Our task is to find the biaxial strain in the (11-20) plane at which GaN (wurtzite) has a band gap of 2.989 eV, within 0.040 eV. Calculations with HSE06@PBE, run in GPAW, will answer it. Before these calculations, the structures were relaxed with a different method, PBEsol. We can carry out runs at 0, +1.2, +2.4 and +3.6 % and at no other settings.

The first run, at 0 %, gives 3.207 eV. Starting at an end of the range gave a value that was too high. That leaves a single direction to search in, and the next choice is +1.2 %. It yields 2.976 eV.

This result lies within the tolerance, which completes the search. Between the runs, interpolation gives about +1.13 % as the setting for exactly 2.989 eV.